The question is which of 11 crystals of space group P3m1 has a density of 2.8 g/cm³, within 0.2 g/cm³. I calculated the density with PET-OMat-S+D3(BJ) in UPET, one candidate at a time. For each candidate, the mean atomic mass is already available:

```
candidate    mean atomic mass (u)
AlGa4In3Se8                  80.1
AlBP2                        24.9
Al5GaP6                      32.5
Al3Ga5S8                     42.9
Zn3CdTe2SeS                  84.3
Zn6Te2Se3S                   76.4
Al2GaSbP2                    51.2
Mo4Te4Se3S                   96.9
W2Mo2SeS7                    71.9
Mo2SeS3                      61.2
Ga2InAs3                     79.8
```

The earlier results for crystals of space group P3m1 point to a trend: a higher mean atomic mass mostly goes along with a higher density. That's what guides the choice here.

Zn3CdTe2SeS comes first, at 5.4 g/cm³. That's too high, so next is a crystal with a lower mean atomic mass: Al3Ga5S8, at 42.9 u. It gives 3.3 g/cm³. A straight line through the last two results puts the target at a mean atomic mass of about 33.0 u. Of the candidates left, Al5GaP6 is closest (32.5 u), and it gives 2.7 g/cm³. This one meets the target of 2.8 g/cm³, so the search ends here after three runs.